Finding the biaxial strain in the (001) plane at which AlGa3P4 (P-43m) reaches a chosen volume per atom

The aim here is to find the biaxial strain in the (001) plane at which the volume per atom of AlGa3P4 (P-43m) reaches 20.3 Å³, within 0.1 Å³. This is done with calculations using r2SCAN in GPAW 26.7.0. Only a fixed set of settings is available for the runs, namely -2.4, -1.2, 0, +1.2 and +2.4 %.

At 0 %, the first calculation gives 20.6 Å³. Because stretching a crystal usually gives it more volume, and the value at this point is too high, it makes sense to move to -1.2 %. This run gave 20.3 Å³. This result is close enough to the target of 20.3 Å³, and the search stops after two runs.